### Density of HgSiN2 (P3m1) as a function of biaxial strain in the (11-20) plane

The task is to find the biaxial strain in the (11-20) plane at which the density of HgSiN2 (P3m1) reaches 8.57 g/cm³, within 0.02 g/cm³. MACE-MPA-0 calculations in MACE provide the answer. We can run calculations only at -2.4, -1.2, 0, +1.2 and +2.4 %.

The search begins at +2.4 %, which gives 8.29 g/cm³. The current result is too low, and stretching a crystal usually lowers its density. The search therefore tries +1.2 % next and obtains 8.41 g/cm³. From the last two runs, a linear estimate gives about -0.4 %. The closest setting is 0 %, and it gives 8.51 g/cm³. The linear estimate from the last two runs puts the target near -0.7 %. We run the closest setting, -1.2 %, and get 8.61 g/cm³. This search ends without a qualifying setting. The neighbouring settings -1.2 % and 0 % bracket the target of 8.57 g/cm³, and neither falls within the tolerance. The closest result belongs to -1.2 %, at 8.61 g/cm³. Linear interpolation between the two results gives about -0.7 % for the target.